The target is a volume per atom of 24.06 Å³ for GaInP2 (P3m1), with a tolerance of 0.01 Å³. The setting varied is the strain along [0001] under uniaxial stress. Each run uses GFN1-xTB in tblite 0.8.0. Calculations could be carried out at -1, -0.5, 0, +0.5 and +1 % and at no other settings.

We begin at −1 %. The result is 24.00 Å³.

The value obtained so far is too low. Since stretching a crystal usually gives it more volume, the search moves to −0.5 %. This run gives 24.06 Å³. This value meets the target of 24.06 Å³ within the tolerance. The search is complete.